Searching crystals of space group Im-3m that contain bismuth for a target volume per atom

This section identifies which of 14 crystals of space group Im-3m that contain bismuth has a volume per atom of 16.33 Å³, within 1.00 Å³. We calculated candidates one by one with PBE in VASP. The mean atomic mass of each candidate is known and given in the table.

```
candidate  mean atomic mass (u)
Bi                       208.98
BiS4                      67.44
Bi4Te                    192.70
Na4Bi                     60.19
B5Bi3                     85.12
BiSe4                    104.97
Bi3F                     161.48
Sr4Bi                    111.89
BiTe4                    143.88
Bi4O                     170.38
BiO4                      54.60
Bi4C                     169.59
Si3Bi                     73.31
BiH4                      42.60
```

Earlier results for crystals of space group Im-3m that contain bismuth show that those with a higher mean atomic mass mostly have a larger volume per atom. We used this to guide the choice.

Bi3F was calculated first. It gives 30.36 Å³.

The result exceeds the target. B5Bi3, with its lower mean atomic mass of 85.12 u, gives 16.69 Å³.

Its value matches 16.33 Å³ within the tolerance, so this crystal is the one we looked for.